We sought the pressure at which the lattice parameter a of WMoN (R3m) reaches 2.859 Å, within 0.001 Å. The lattice parameter a was calculated with PBEsol in VASP 6.6.1. Only 0, 1.5, 3, 4.5 and 6 GPa are available as settings for the runs.

At 0 GPa, the result is 2.875 Å. The current result is too high. Because pressure usually shortens the lattice parameters, the search moved to 1.5 GPa, which gave 2.871 Å. A straight line through the last two runs points to about 6.0 GPa. The run at 6 GPa, the nearest setting, gives 2.859 Å. The search stops here, since the result matches 2.859 Å within the tolerance.

The table summarizes the runs described above in chronological order.

\begin{tabular}{lr}
\hline
pressure (GPa) & a (Å) \\
\hline
0 & 2.875 \\
1.5 & 2.871 \\
6 & 2.859 \\
\hline
\end{tabular}